To establish the biaxial strain in the (001) plane that gives Sc5InN6 (P2/m) a band gap of 0.828 eV, within 0.007 eV, a series of r2SCAN calculations is run in the unnamed plane-wave code. Calculations are available only at 0, +0.8, +1.6 and +2.4 %.

Starting at +0.8 %, the calculation gives 0.887 eV. The value is higher than the target. To establish which way to proceed, a second calculation is performed at +2.4 %, which yields 0.812 eV.

Since the runs at +0.8 % and +2.4 % bracket the target, a setting between them is taken next. At +1.6 % the value is 0.849 eV. The results for +1.6 % and +2.4 %, two neighbouring settings, enclose the target of 0.828 eV, and no setting between them is available. Neither result is within the tolerance. The closer one is +2.4 %, with 0.812 eV, and a straight-line estimate reaches the target at about +2.05 %.

A complete list of the runs, in the order in which they were made, is given in the table below.

| strain (%) | band gap (eV) |
|---|---|
| 0.8 | 0.887 |
| 2.4 | 0.812 |
| 1.6 | 0.849 |